Candidates from a set of 14 crystals that contain selenium are calculated in turn, with PBEsol in the unnamed plane-wave code, until one has a density within 0.1 g/cm³ of 6.8 g/cm³.

For all candidates, the mean atomic mass is known in advance. The values are as follows.

```
candidate     structure  mean atomic mass (u)
ZnCd3Te2Se2        Cmm2                101.97
ZnCd3Se2S2         Cmm2                 78.08
Cd4Pb2SeS5         P3m1                 91.94
Ti5Se4             I4/m                 61.69
NaTiSe2            R-3m                 57.20
MnCuAgSnSe4         I-4                 82.62
MgZn3SeS3           R3m                 49.45
HfW2SnSe8          C2/m                108.05
Zr2HfSnSe2O6       Fmm2                 61.13
GeSe2              Pa-3                 76.86
Zn2Hg2TeSe2S       P3m1                106.19
MgCdSe2            P3m1                 73.66
SiSnSe2S2            C2                 61.48
PdSe2              Pnnm                 88.12
```

Earlier results for crystals that contain selenium show that those with a higher mean atomic mass mostly have a higher density. This guides the choice. The calculation for MnCuAgSnSe4, the first candidate, yields 5.6 g/cm³. Since the value is too low, the search moves to a higher mean atomic mass. ZnCd3Te2Se2, with 101.97 u, gives 5.8 g/cm³. The value lies below the target. Next comes HfW2SnSe8, which has a higher mean atomic mass, namely 108.05 u, and gives 7.7 g/cm³. By a linear estimate from the last two results, the target corresponds to a mean atomic mass near 105.17 u. Zn2Hg2TeSe2S, with 106.19 u, is the closest remaining candidate and gives 6.8 g/cm³. The calculation for Zn2Hg2TeSe2S gives 6.8 g/cm³, which meets the target.